The target is an ionisation energy of 7.809 eV for TiO2 (Pnma), within 0.003 eV. To find the thickness of a film with (010) faces that gives it, runs with PBE in GPAW were made. Calculations can only be run at 3.8, 5.7, 7.5 and 9.4 Å.

The search begins at 9.4 Å, which gives 7.335 eV. Because the opening run already used the outermost setting and came out too low, the search could move in one direction only. The next run used 7.5 Å, with the result 7.706 eV.

At 5.7 Å, beyond the last setting in the same direction, the result is 7.803 eV. Still short of the target after a step in the right direction, the search moves on to 3.8 Å, which gives 7.810 eV. That is close enough to 7.809 eV, so the search stops after four runs.

Below, the runs appear in the sequence in which they were carried out.

```
thickness (Å)  ionisation energy (eV)
9.4                             7.335
7.5                             7.706
5.7                             7.803
3.8                             7.810
```